## Tuning the density of Ti3SiSe8 (C2/m) through the biaxial strain in the (100) plane

Using VASP 6.6.1 with PBEsol, we search for the biaxial strain in the (100) plane at which the density of Ti3SiSe8 (C2/m) comes to 5.492 g/cm³ within 0.007 g/cm³. The choice is restricted to the settings -2.4, -1.6, -0.8 and 0 %, since runs are possible at these values only.

The first run, at 0 %, gives 5.397 g/cm³. It is well established that stretching a crystal usually lowers its density. With the current value too low, the sensible next choice is -1.6 %, and it yields 5.489 g/cm³. This meets the tolerance, and the search ends here, having taken two runs in total.